To identify which of 11 films with (100) faces had an ionisation energy of 4.815 eV within 0.060 eV, the candidates were calculated individually with PBEsol in Quantum ESPRESSO.

Values of the band gap for each candidate were available from earlier calculations and are listed in the following table.

| candidate | crystal structure | film | band gap (eV) |
|---|---|---|---|
| TaBiTe4(100) | Pmn2_1 | 5.8 Å | 0.33 |
| Cd2HgSe2S(100) | Imm2 | 4.3 Å | 1.50 |
| Ga2InP3(100) | Imm2 | 7.9 Å | 1.20 |
| InAlN2(100) | Pmn2_1 | 4.9 Å | 0.76 |
| ZrHfO4(100) | Pmmn | 3.6 Å | 3.66 |
| Al2Ga3As2P3(100) | Imm2 | 3.9 Å | 1.75 |
| Sr2MgB2S6(100) | C2/m | 4.8 Å | 1.95 |
| Al3GaO6(100) | – | 12 Å, Ga at the surface | 3.73 |
| SrZnNF(100) | P4/nmm | 7.3 Å | 1.05 |
| Pb4TeSe2S(100) | C2/m | 14.2 Å | 1.00 |
| Ga2AsP(100) | Pmn2_1 | 3.9 Å | 1.64 |

Among films with (100) faces, a larger band gap had been found mostly to go with a higher ionisation energy in earlier results. The search made use of this trend. The search began with Ga2AsP(100), which gave an ionisation energy of 5.403 eV. As the value exceeded the target, the next candidate was Pb4TeSe2S(100), whose band gap was smaller at 1.00 eV. The result was 5.308 eV. The value lay above the target, so the search moved to a smaller band gap. For TaBiTe4(100), with 0.33 eV, the calculation gave 4.791 eV. This crystal satisfied the requirement of 4.815 eV, and the search closed after three runs.